Task: find the biaxial strain in the (0001) plane that brings the in-plane stress of Ge2Sb2Te5 (P-3m1) to 0.6 GPa. The result may deviate by 0.1 GPa. We compute with rev-vdW-DF2 in VASP. We can run the calculation at -1.5, -0.75, +0.75 and +1.5 %, and at no other setting.

We start at -1.5 %. The result is -1.2 GPa. The value so far is too low. We know that more stretching needs more tensile stress. The next setting is therefore +0.75 %. It gives 0.5 GPa. The result is close enough to 0.6 GPa. No further run is needed.